# Search among crystals that contain nitrogen for a target density

The search concerns 10 crystals that contain nitrogen, of which one with a density of 4.877 g/cm³ (within 0.300 g/cm³) is wanted. Each density is calculated separately with r2SCAN+rVV10 in the unnamed plane-wave code.

The table below gives the mean atomic mass, which is known beforehand for each candidate.

```
candidate          mean atomic mass (u)
Ga2PN (P-4m2)                      46.1
Sc3GaN4 (Pmmm)                     32.6
Al2B4PN5 (Cm)                      16.5
Mo2N (P-31m)                       68.6
HfNbV2N4 (P3m1)                    53.7
Al2IN (P-6m2)                      48.7
H2C9S2I2N2 (P-1)                   26.8
TiTaCN (R3m)                       63.7
Sc3AlN4 (P-43m)                    27.2
MgHfN2 (I4_1/amd)                  57.7
```

Earlier results for crystals that contain nitrogen indicate that a higher mean atomic mass mostly comes with a higher density, and the candidates are chosen with this in mind.

A density of 3.397 g/cm³ is obtained for the first candidate, Sc3AlN4. Too low a value is obtained, so the search moves to a higher mean atomic mass. For Sc3GaN4, with 32.6 u, the result is 4.977 g/cm³. The target is met by this crystal, so no further candidates are examined.